Which of 11 crystals of space group Cm has a band gap of 2.852 eV, within 0.100 eV? The band gap is calculated with r2SCAN in VASP, one candidate at a time. Values of the formation energy, taken from earlier calculations, are listed for all candidates.

```
candidate	formation energy (eV/atom)
AlGaIn2Sb3As	-0.28
GePb6C	0.38
HfSi2Ge4SnO16	-2.30
AlGa3SbAs3	-0.41
AlGa4As5	-0.49
Al2B3P2N3	-0.68
Hf2Si2SO7	-3.08
TiRuW2O8	-2.13
WSiC2	0.26
NbSi7C8	-0.19
Al4As2PN	-0.66
```

Earlier results for crystals of space group Cm show that a higher formation energy mostly goes with a smaller band gap. This guides the choice of candidates. For GePb6C, the first candidate, the band gap is 0.000 eV. The value falls short of the target, so the next candidate has a lower formation energy. TiRuW2O8, at −2.13 eV/atom, gives 0.000 eV. The result lies below the target, so Hf2Si2SO7 is tried next, as its formation energy is lower (−3.08 eV/atom). It gives 3.876 eV. This is too high, so the next candidate has a higher formation energy: HfSi2Ge4SnO16, with −2.30 eV/atom. It gives 2.897 eV. That is close enough to the target, and this crystal is the one looked for.